For Zr3HfO8 (C2/m), we seek the pressure that brings the lattice parameter a to 11.730 Å, allowing a deviation of 0.020 Å. The values come from VASP 6.6.1 calculations with r2SCAN. Calculations are available at 0, 4, 8 and 16 GPa and at no other settings.

The search opens with a run at 0 GPa, which gives 11.907 Å. It is known that pressure usually shortens the lattice parameters. Given a value that is too high, the search turns to 8 GPa, where the result is 11.794 Å. A linear estimate from the last two results puts the target near 12.5 GPa. The closest setting that can be used is 16 GPa, where the result is 11.693 Å. Between 8 GPa and 16 GPa, two adjacent settings, the target of 11.730 Å is passed, but both results miss it by more than the tolerance. Of these, 16 GPa comes nearest, at 11.693 Å. Linear interpolation places the target at about 13.1 GPa.